At which biaxial strain in the (001) plane does the strain normal to the plane of LiC (Immm) reach 0.9 %, within 0.1 %? PBE+D3 calculations in GPAW answer this. Only -2.4, -1.2, +1.2 and +2.4 % are available as settings for the runs.

We begin with +2.4 %. The result is -0.9 %. The current result is too low. We use the fact that a crystal that is stretched in a plane usually gets thinner across it and choose -1.2 % as the next setting. This run gives 0.5 %.

The linear estimate from the last two runs points to about -2.2 %. We run at -2.4 %, the closest available setting, and obtain 1.1 %. Between the neighbouring settings -2.4 % and -1.2 % the result passes the target 0.9 %, but neither run lands within the tolerance. Of the two, -2.4 % gives the closer value, 1.1 %. Interpolating linearly, we place the target at roughly -2.0 %.

Below, the runs appear in the order in which we perform them.

| strain (%) | normal strain (%) |
|---|---|
| 2.4 | -0.9 |
| -1.2 | 0.5 |
| -2.4 | 1.1 |